Band gap of BAs (zinc blende) as a function of shear strain between [001] and [110]

At which shear strain between [001] and [110] does the band gap of BAs (zinc blende) reach 2.25 eV, within 0.01 eV? Calculations with PBE0@PBE in GPAW 26.7.0 answer this. Geometries were taken from a prior relaxation with PBEsol. The available settings are limited to 0, +1.12, +2.25 and +3.38 %.

The run at 0 % comes first and gives 2.45 eV. With the extreme setting, the first result was too high. The search therefore continued on the one remaining side with +1.12 %, which gave 2.39 eV.

A linear estimate from the last two results puts the target near +3.7 %. The closest setting is +3.38 %, which gives 2.25 eV. The value is close enough to the target, so no further run is needed. The search took three runs.

The complete sequence of runs is given in the following table.

```
strain (%)  band gap (eV)
0                    2.45
1.12                 2.39
3.38                 2.25
```